**Finding the biaxial strain in the (0001) plane that gives ZnS (wurtzite) its target volume per atom**

At which biaxial strain in the (0001) plane does the volume per atom of ZnS (wurtzite) hit 19.757 Å³, within 0.020 Å³? We find out by running Stillinger-Weber calculations in LAMMPS. The settings available for runs are -0.8, 0, +0.8 and +1.6 %, and only those.

The first run, at +0.8 %, gives 19.886 Å³. So far the result is too high. We know that stretching a crystal usually gives it more volume, so that points to 0 % as the next setting. It gives 19.749 Å³. That result is within the tolerance, which wraps up the search after two runs.